The search covered 9 crystals of space group P3m1, and the aim was a Fermi velocity of 3.1 ×10⁵ m/s, within 0.1 ×10⁵ m/s. The Fermi velocity was obtained for each candidate in turn with PBE in VASP.

The table below lists the mean atomic mass of the candidates, which was known before the search began.

| candidate | mean atomic mass (u) |
|---|---|
| TaRuW | 155.3 |
| Fe2NiPt | 91.4 |
| VGaSiC | 40.2 |
| InCoAgPd | 97.0 |
| NiCuMo | 72.7 |
| GaAuO2 | 74.7 |
| NiPdTeSe | 92.9 |
| InAg2Au | 131.9 |
| CuAgIrRu | 116.2 |

The selection was guided by earlier results for crystals of space group P3m1, in which the Fermi velocity was mostly higher where the mean atomic mass was higher.

The first candidate was GaAuO2, whose Fermi velocity came out at 1.3 ×10⁵ m/s.

This was too low, so a crystal with a higher mean atomic mass was taken next: InCoAgPd, whose mean atomic mass was 97.0 u. It gave 3.0 ×10⁵ m/s.

With this, the crystal in question had been found, and the search concluded.